# Which share of C replaced by Ge gives C (diamond) the lattice parameter a we want

For C (diamond), I look for the share of C replaced by Ge at which the lattice parameter a comes to 4.5040 Å, within 0.1000 Å, using PET-OMAD-S in UPET. I can run the calculations at 0, 50, 87.5 and 100 % and at no other settings.

My first run is at 0 %. It gives 3.5544 Å. A value below the target came from the very first run, which used an extreme setting. Only the settings on the opposite side are left, and 87.5 % is tried next, giving 5.3951 Å.

From the last two runs, a linear estimate gives about 45 %. The nearest available setting is 50 %, and there I get 4.5643 Å. The run at 50 % gives 4.5643 Å, close enough to 4.5040 Å. I need three runs to get there.